The target is a transverse strain of 0.80 % for La2CrFeO6 (R-3), to within 0.10 %. Runs with PBEsol in VASP at different values of the strain along [1-100] under uniaxial stress are used to locate it. Only the settings -3, -1.5, +1.5 and +3 % were available for the runs.

A first calculation at -3 % gives a value of 1.34 %.

With the value too high, the choice of the next setting follows from the fact that a crystal that is stretched in one direction usually shrinks across it. Accordingly, +1.5 % is tried next, and it yields -0.47 %.

A straight line through the last two runs reaches the target at about -1.7 %. The nearest available setting is -1.5 %, which gives 0.76 %.

Since this matches the target of 0.80 % within the tolerance, no further runs are needed.